Which of the crystals that contain phosphorus has the wanted maximum zone-centre phonon frequency without LO shift?

We look for a crystal among 14 crystals that contain phosphorus whose maximum zone-centre phonon frequency without LO shift is 1115 cm⁻¹, within 10 cm⁻¹. The maximum zone-centre phonon frequency without LO shift is calculated with SevenNet-l3i5, using SevenNet, for one candidate after the other.

For each candidate we already have the volume per atom from previous calculations:

```
candidate,structure,volume per atom (Å³)
GaIn2As2P,P3m1,26.6
Ti2NbP2C,P3m1,13.8
CaPd2AsP,P4mm,18.4
Sc2GaAs2P,P-6m2,24.8
YCd4PO4,P4/mmm,16.9
In4Sb3P,P-4m2,34.0
Li4Fe3MoP4,Amm2,14.2
TaNb2P2C,Cm,14.7
CoReP,Pnma,12.0
Al3AsP2,P3m1,21.6
Mg3Ag2P2Te,P4/mmm,20.0
Ta2CrWP4,P3m1,14.9
Al3P3N8,P-6,10.9
Ga3In2P5,C2,22.9
```

Earlier results for crystals that contain phosphorus show that those with a larger volume per atom mostly have a lower maximum zone-centre phonon frequency without LO shift. We use this to guide the choice of the next candidate.

The first candidate is Ta2CrWP4, with a maximum zone-centre phonon frequency without LO shift of 417 cm⁻¹.

The value falls short of the target, so we go to a smaller volume per atom. For Al3P3N8 (volume per atom 10.9 Å³), the result is 1112 cm⁻¹.

Since this is close enough to 1115 cm⁻¹, we have found the crystal and stop here after two runs.